The biaxial strain in the (0001) plane at which the mean nearest-neighbour distance of Ti3Pt3Si2Ge (P-62m) reaches 2.5189 Å, within 0.0020 Å, is sought by calculations with PET-OMat-S in UPET 0.3.1. No settings other than -1, 0, +1 and +2 % were considered in the runs.

A first run at 0 % gives 2.5090 Å. So far the value is too low. +2 % is tried next, since stretching a crystal usually moves its atoms apart. It gives 2.5266 Å.

A straight line through the last two runs reaches the target at about +1.1 %. The nearest available setting, +1 %, gives 2.5200 Å. This is within the tolerance, and the search is ended.